Which of 12 crystals of three elements has a transverse speed of sound of 4.455 km/s, within 0.100 km/s? The transverse speed of sound is calculated for one candidate at a time, with MACE-MPA-0 in MACE.

The mean nearest-neighbour distance of each candidate, known from earlier calculations, is listed in the following table.

```
candidate	mean nearest-neighbour distance (Å)
WMo2O9 (Cmmm)	1.93
Nb4C3N (Fmm2)	2.26
In3Cu3Sb2 (Pmm2)	2.68
LiInS2 (R-3m)	2.66
CoAgRu2 (P6/mmm)	2.54
Ti2Co3Si4 (P-3m1)	2.32
TaMoN2 (Imm2)	2.20
ZrHfAl6 (Cmcm)	2.81
Mn4C3O (R-3m)	2.09
ZnSiO3 (Imm2)	1.86
YTaO4 (P2_1)	2.04
Cu2BiCl (R3m)	2.40
```

Earlier results for crystals of three elements show that those with a larger mean nearest-neighbour distance mostly have a lower transverse speed of sound. This was used to guide the choice of candidates. Ti2Co3Si4 is calculated first. A transverse speed of sound of 3.233 km/s is obtained. A crystal with a smaller mean nearest-neighbour distance is required, as the last value is too low. WMo2O9, whose mean nearest-neighbour distance is 1.93 Å, yields 4.433 km/s. The target of 4.455 km/s is matched within the tolerance by this crystal, and the search was closed after two runs.